# Selecting from crystals that contain lanthanum by density of states near the Fermi level

Which of 13 crystals that contain lanthanum has a density of states near the Fermi level of 0.99 states/eV per atom, within 0.03 states/eV per atom? The density of states near the Fermi level is calculated with optB88-vdW in SIESTA 5.4.2, one candidate at a time.

Listed below is the volume per atom for each candidate, taken from earlier calculations.

| candidate | structure | volume per atom (Å³) |
|---|---|---|
| LaIrGe3 | I4mm | 20.70 |
| La2Ag3Pt3 | Amm2 | 21.36 |
| LaZn5 | P6/mmm | 17.71 |
| LaScIr4 | F-43m | 18.24 |
| LaCu2 | P6/mmm | 20.77 |
| LaIr3Ge2 | P6/mmm | 18.30 |
| LiLaZn4Ge4 | P4mm | 19.96 |
| LaCd | CsCl type | 29.66 |
| La2GaPt2As | Imm2 | 23.50 |
| La2Zn3Pt3 | Amm2 | 20.25 |
| LaIr3Si2 | P6/mmm | 17.25 |
| NaLaTa2O6 | Fm-3m | 13.00 |
| La2GaPd2As | Imm2 | 23.51 |

Earlier results for crystals that contain lanthanum show that those with a larger volume per atom mostly have a higher density of states near the Fermi level. This guides the choice.

A first calculation, for La2GaPt2As, returns 0.47 states/eV per atom. Too low. Turning to a larger volume per atom, the next candidate is LaCd (29.66 Å³), which gives 1.26 states/eV per atom. Too high. Turning to a smaller volume per atom, the next candidate is La2GaPd2As (23.51 Å³), which gives 0.47 states/eV per atom. Between 23.51 Å³ and 29.66 Å³ is where the volume per atom of the wanted crystal should lie, judging by the results so far and the rule used for the search. No untried candidate lies in that range, so the search ends without a result. The closest value, 1.26 states/eV per atom, belongs to LaCd.